# Dependence of the in-plane stress of Nb3ReSe4S4 (P3m1) on the biaxial strain in the (0001) plane

The aim is to find the biaxial strain in the (0001) plane at which the in-plane stress of Nb3ReSe4S4 (P3m1) reaches -4.733 GPa, within 0.500 GPa. Calculations with r2SCAN+D3(BJ) in VASP are used to answer this. Calculations are available only at the settings -2, -1, +1 and +2 %.

The initial run is made at +1 % and gives 2.278 GPa. The value so far is too high. Since more stretching needs more tensile stress, the next run used -2 %, which gave -4.862 GPa. The result falls within the tolerance, which ends the search after two runs.